Here we search for one setting. What pressure brings the lattice parameter a of SiGe7 (Cm) to 14.650 Å? We accept any result within 0.010 Å. The runs use LAMMPS with Tersoff. We can only run the calculation at a fixed set of settings. These are 0, 1, 2 and 4 GPa.

Run one, at 0 GPa, gives 14.712 Å.

So far the value is too high. Since pressure usually shortens the lattice parameters, the search moves to 2 GPa. That run gives 14.594 Å.

Draw a straight line through the last two runs. It reaches the target at about 1.1 GPa. The nearest available setting is 1 GPa. It gives 14.651 Å.

That meets the tolerance. No further runs are needed.